Which of the crystals of space group R3 reaches a target Debye temperature

Among 10 crystals of space group R3, we look for a Debye temperature of 380.88 K within 6.00 K, computing each candidate with PET-OMat-S in UPET. Each candidate comes with a known mean atomic mass, as listed here:

```json
[
  {"candidate": "Ge3Sn3N8", "mean atomic mass (u)": 49.01},
  {"candidate": "Fe3SeO6", "mean atomic mass (u)": 34.25},
  {"candidate": "Ca3SiGe5", "mean atomic mass (u)": 56.83},
  {"candidate": "Mg2ZrVS6", "mean atomic mass (u)": 38.31},
  {"candidate": "Zr3Ge3N8", "mean atomic mass (u)": 43.12},
  {"candidate": "TiFe2PbO6", "mean atomic mass (u)": 46.28},
  {"candidate": "ScAlBi2O6", "mean atomic mass (u)": 58.59},
  {"candidate": "Mn3SO6", "mean atomic mass (u)": 29.29},
  {"candidate": "Hf3Sn3N8", "mean atomic mass (u)": 71.69},
  {"candidate": "MgCdGePbO6", "mean atomic mass (u)": 51.25}
]
```

Among crystals of space group R3, a higher mean atomic mass has mostly gone together with a lower Debye temperature in earlier results, and the search makes use of this.

We start with MgCdGePbO6. The calculation gives 430.32 K. Too high. Next comes ScAlBi2O6, with a higher mean atomic mass of 58.59 u. We obtain 384.52 K. This crystal matches the target of 380.88 K, and the search stops after two runs.